# Selection from films with (010) faces on the basis of ionisation energy

Which of 10 films with (010) faces has an ionisation energy of 4.188 eV, within 0.060 eV? Candidates are calculated one by one, using PBEsol in GPAW.

For each candidate, the mean nearest-neighbour distance from previous calculations is tabulated below.

| candidate | crystal structure | film | mean nearest-neighbour distance (Å) |
|---|---|---|---|
| Al3GaS6(010) | Cm | 3.6 Å | 2.222 |
| LiGaS2(010) | Pna2_1 | 11.8 Å | 2.287 |
| AlGa2As3(010) | Imm2 | 12.1 Å | 2.448 |
| Ge2N2O(010) | Cmc2_1 | 5.8 Å | 1.776 |
| Ga5InAs6(010) | Cm | 12.2 Å | 2.465 |
| GaAlAs2(010) | Cm | 10.0 Å | 2.441 |
| Zn3SeS2(010) | Imm2 | 11.6 Å | 2.302 |
| AlIn2Sb2P(010) | Cm | 8.8 Å | 2.520 |
| InAlN2(010) | Pna2_1 | 16.6 Å | 1.936 |
| SnPb2S3(010) | Immm | 8.8 Å | 2.824 |

For films with (010) faces, previous results indicate that the ionisation energy is mostly lower where the mean nearest-neighbour distance is larger. The choice of the next candidate follows this trend.

First candidate: Zn3SeS2(010), giving an ionisation energy of 5.768 eV. Being too high, this points towards a larger mean nearest-neighbour distance. The candidate SnPb2S3(010), with a mean nearest-neighbour distance of 2.824 Å, gives 4.165 eV. This crystal meets the requirement, and no further candidates need checking.